Selecting by effective electron mass among crystals that contain yttrium

I sought, among 10 crystals that contain yttrium, a crystal with an effective electron mass of 0.43 mₑ within 0.03 mₑ. The effective electron mass was computed with AM05 in VASP 6.6.1, one candidate at a time. The atomic positions and cell shapes are those obtained by an earlier relaxation with PBEsol.

The table below gives the minimum direct gap for each candidate, as obtained in earlier calculations.

| candidate | structure | minimum direct gap (eV) |
|---|---|---|
| YGaO3 | R32 | 3.43 |
| YSc2InN4 | P2/m | 0.69 |
| LaYAl2O6 | I-42m | 3.64 |
| YAlGa2P4 | Pm | 1.14 |
| YAlO3 | R-3c | 5.11 |
| Y3Ga2InN6 | P3m1 | 1.03 |
| YTlO3 | R32 | 1.41 |
| YAlO3 | cubic perovskite | 3.42 |
| LaYAl2O6 | R32 | 4.62 |
| YInO3 | R32 | 2.87 |

To choose among the candidates, I rely on a trend seen in earlier results for crystals that contain yttrium: where the minimum direct gap is larger, the effective electron mass is mostly larger as well.

The search starts with YAlO3 (R-3c). Its effective electron mass is 1.06 mₑ. This is too high, so I turned to a crystal with a smaller minimum direct gap: YInO3, whose minimum direct gap is 2.87 eV. It gives 0.33 mₑ. The straight line through the previous two points meets the target at a minimum direct gap near 3.18 eV. I chose YAlO3 (cubic perovskite), at 3.42 eV, as the nearest remaining candidate and found 0.45 mₑ. That matches the target of 0.43 mₑ, and the search among the crystals is complete.